Which of 15 crystals of three elements has a band gap of 1.324 eV, within 0.200 eV? We calculate the band gap for one candidate at a time, with r2SCAN in VASP 6.6.1. We take the structures as relaxed with PBE.

The mean atomic mass of every candidate is already known. The table lists it.

| candidate | structure | mean atomic mass (u) |
|---|---|---|
| LaPbP | P-6m2 | 126 |
| MnSnTe3 | R3 | 111 |
| La2NiO4 | I4/mmm | 57 |
| Si5GeN8 | I-4 | 23 |
| Cu3SnO | P-4m2 | 65 |
| ZrTi2O6 | C222 | 31 |
| CoBiO3 | P4mm | 63 |
| EuAl9Co2 | P6/mmm | 43 |
| HfGeO4 | Cmmm | 53 |
| ZnBe3O4 | Amm2 | 20 |
| Ti2SnO6 | C222 | 34 |
| FeNiO2 | Fd-3m | 37 |
| YNbO4 | P2_1 | 41 |
| ZrSn3O8 | Fmm2 | 48 |
| Rb2SnI6 | Fm-3m | 117 |

Earlier data on crystals of three elements show a trend. Those with a higher mean atomic mass mostly have a smaller band gap. We let this trend guide the search. The search begins with Ti2SnO6, at a band gap of 3.894 eV. Above the target. Next comes Cu3SnO, with a higher mean atomic mass of 65 u. It gives 0.000 eV. Fit a straight line to the last two results. The target sits at a mean atomic mass of about 54 u. HfGeO4, with 53 u, is the best match left and yields 2.068 eV. We draw a straight line through the last two points. It predicts the target near a mean atomic mass of 57 u. The closest remaining candidate is La2NiO4 (57 u). Its result is 1.234 eV. So this crystal is the one we want. The search ends.